Searching zinc-doped crystals that contain oxygen for a target change in volume per atom

Among 12 zinc-doped crystals that contain oxygen, I look for a change in volume per atom of 4.2 % within 0.2 %. Each candidate is calculated in turn with PET-OMat-S+D3(BJ) in UPET.

The table gives the distance to the site's neighbours of every candidate, as obtained in earlier calculations.

```
candidate  crystal structure                      defect  mean distance to neighbours (Å)
ScInSi2O7                 C2  Zn-doped, cell of 44 atoms                            2.174
In2O3                   R-3c  Zn-doped, cell of 30 atoms                            2.175
LiAlO2              P4_12_12  Zn-doped, cell of 32 atoms                            2.029
LiVPO5                  Pnma  Zn-doped, cell of 32 atoms                            2.112
BeO                 P4_2/mnm  Zn-doped, cell of 32 atoms                            1.906
GaInO3                   R32  Zn-doped, cell of 40 atoms                            2.186
AlGaO3                  C2/m  Zn-doped, cell of 30 atoms                            2.095
SiO2                P4_2/mnm  Zn-doped, cell of 24 atoms                            1.955
Li7TaO6                   R3  Zn-doped, cell of 28 atoms                            2.008
Al3InO6                   R3  Zn-doped, cell of 40 atoms                            2.177
GaAgO2                Pna2_1  Zn-doped, cell of 32 atoms                            1.965
TaInO4                  P2/c  Zn-doped, cell of 24 atoms                            2.154
```

For zinc-doped crystals that contain oxygen, earlier results indicate that the change in volume per atom is mostly smaller where the distance to the site's neighbours is larger. This guides my choice.

The first candidate is Zn-doped Al3InO6, for which I obtain -0.7 %.

The value lies below the target, so I select Zn-doped SiO2, with a smaller distance to the site's neighbours of 1.955 Å. I find 4.3 %.

I therefore take this crystal as the one I was looking for, since its result meets the target within the tolerance. In total I made two runs.